TaNb2VO10 (Pm): pressure required for a target volume per atom

At which pressure does the volume per atom of TaNb2VO10 (Pm) come to 11.971 Å³, within 0.060 Å³? This is determined with PET-OMAD-S in UPET. Calculations are available only at 0, 1.5, 3, 4.5 and 6 GPa.

The first run, at 0 GPa, gives 13.144 Å³.

As pressure lowers the volume per atom and the result so far is too high, the search moves to 1.5 GPa, giving 12.906 Å³.

From a straight line through the last two results, the target lies at about 7.4 GPa. We run at 6 GPa, the nearest setting available, and obtain 11.959 Å³.

This meets the target within tolerance, which ends the search.

The table below gives every run in chronological order.

```
pressure (GPa),volume per atom (Å³)
0,13.144
1.5,12.906
6,11.959
```